For W3Mo2 (Fmmm), we seek the strain along [001] under uniaxial stress at which the density equals 15.67 g/cm³ within 0.01 g/cm³, using EAM calculations in LAMMPS. For reference, the available settings are -1.5, -0.75, 0, +0.75 and +1.5 %, and no others.

The first run, at 0 %, gives 15.58 g/cm³.

The value so far is too low. Since stretching a crystal usually lowers its density, the next run moves to −1.5 %, which gives 15.67 g/cm³. The value is now close enough to 15.67 g/cm³, and the search ends after two runs.